### Tuning the mean nearest-neighbour distance of CaCu4As2 (R-3m) by shear strain between [11-20] and [1-100]

At which shear strain between [11-20] and [1-100] does the mean nearest-neighbour distance of CaCu4As2 (R-3m) come to 2.506 Å, within 0.001 Å? We answer this with calculations using PBEsol in VASP. The setup permits runs at 0, +1.2, +2.4 and +3.6 %. No intermediate or further settings enter the calculation.

Starting at +3.6 %, we find 2.487 Å. The value from the first run is too low. That run used an extreme setting, so the search moves to the one side left open and tries +2.4 %. The result is 2.493 Å. A straight line through the last two runs reaches the target at about -0.2 %. The nearest available setting is 0 %, and it gives 2.507 Å. This lies within the tolerance, and the search ends after three runs.